# Screening crystals that contain tin for a crystal with a given density

The task is to pick, from 13 crystals that contain tin, a crystal with a density of 7.513 g/cm³ within 0.300 g/cm³. We calculate the density with r2SCAN in the unnamed code, one candidate at a time. For each candidate, the mean atomic mass is known in advance, as listed here.

| candidate | structure | mean atomic mass (u) |
|---|---|---|
| SrSnO3 | Cmcm | 50.87 |
| Hf3SiGe2Sn2O16 | Pmm2 | 50.09 |
| MgSi2SnO7 | C2 | 28.29 |
| Sr2HfSnO6 | C2/m | 56.84 |
| Zn2SiSnP4 | I-4 | 50.18 |
| Sn2TeSe | P4/mmm | 111.00 |
| Au3Sn | P6_3/mmc | 177.41 |
| SiGe2Sn | Pmn2_1 | 73.01 |
| NiCuSn2 | P-3m1 | 89.91 |
| MgZnSn2O6 | R3 | 42.31 |
| PdPtSnBi | P3m1 | 157.30 |
| SnPb2Se3 | Immm | 128.34 |
| Ge3SnS8 | C2 | 49.42 |

Earlier results help here. Among crystals that contain tin, those whose mean atomic mass is higher mostly have a density that is higher, and this guides the choice. We begin with MgZnSn2O6, which gives 6.192 g/cm³. Being below the target, this points to a higher mean atomic mass, so we try Sr2HfSnO6 at 56.84 u. It yields 7.008 g/cm³. From a linear estimate based on the last two candidates, a mean atomic mass of about 65.83 u should meet the target. The nearest remaining crystal is SiGe2Sn, with 73.01 u, and its result is 4.904 g/cm³. Here the rule of thumb fails: SiGe2Sn lies further from the target, which shows that the mean atomic mass is not the only factor. Since the result is too low, we move to Sn2TeSe, whose mean atomic mass of 111.00 u is higher. Its result is 6.186 g/cm³. Joining the two most recent results by a straight line, the target should lie at a mean atomic mass of roughly 150.32 u. We therefore try PdPtSnBi (157.30 u) and obtain 12.155 g/cm³. Following a straight line through the previous two results leads to a mean atomic mass of about 121.29 u, so the next candidate is SnPb2Se3, at 128.34 u. It gives 7.408 g/cm³. For SnPb2Se3 we obtain 7.408 g/cm³, which meets the target. The search needed six runs.